To find the pressure at which TiVO4 (I-4m2) has a change in volume per atom of −7.203 % (within 0.400 %), I ran a series of PBEsol calculations in Quantum ESPRESSO 7.5. Calculations can only be run at the following settings: 4, 8, 12 and 16 GPa.

At 16 GPa, the calculation gives −9.480 %. Since the starting point was an extreme setting and the result was too low, the search can only move in one direction. The next candidate is 8 GPa, and it yields −4.857 %. A straight line through the last two runs reaches the target at about 12.1 GPa. The nearest available setting is 12 GPa, which gave −7.222 %. With the result inside the tolerance, the search stops at this point.

All of the runs discussed so far are collected in the following table, in the sequence in which they were performed.

\begin{tabular}{lr}
\hline
pressure (GPa) & change in volume (\%) \\
\hline
16 & -9.480 \\
8 & -4.857 \\
12 & -7.222 \\
\hline
\end{tabular}